Among 9 crystals of space group P6/mmm, the one with a maximum zone-centre phonon frequency without LO shift of 84 cm⁻¹, within 20 cm⁻¹, was sought. The maximum zone-centre phonon frequency without LO shift was calculated for one candidate at a time with PET-MAD-S 1.6 in UPET. The bulk modulus of each candidate, as known from earlier calculations, is listed in the following table.

<table>
<tr><th>candidate</th><th>bulk modulus (GPa)</th></tr>
<tr><td>WO3</td><td>170.1</td></tr>
<tr><td>LaZn3Si2</td><td>85.1</td></tr>
<tr><td>BaBi2</td><td>27.8</td></tr>
<tr><td>WS3</td><td>84.3</td></tr>
<tr><td>MgTiB4</td><td>150.5</td></tr>
<tr><td>NbB2</td><td>198.2</td></tr>
<tr><td>WSe3</td><td>70.6</td></tr>
<tr><td>Li2Ag</td><td>32.5</td></tr>
<tr><td>LaIr3Pb2</td><td>144.1</td></tr>
</table>

In the search, use was made of the tendency, seen in earlier results for crystals of space group P6/mmm, of a higher bulk modulus to go mostly with a higher maximum zone-centre phonon frequency without LO shift.

1. For WSe3, the first candidate, the calculation gave 271 cm⁻¹.
2. Too high a result led to the choice of a crystal with a lower bulk modulus, namely Li2Ag (32.5 GPa), which yielded 398 cm⁻¹.
3. Against the rule of thumb, Li2Ag led away from the target. The bulk modulus is thus not the sole factor, and further candidates were considered. As the value exceeded the target, BaBi2, whose bulk modulus is lower at 27.8 GPa, was calculated next and gave 83 cm⁻¹.

Since the result corresponds to the target of 84 cm⁻¹, this crystal was taken as the one sought.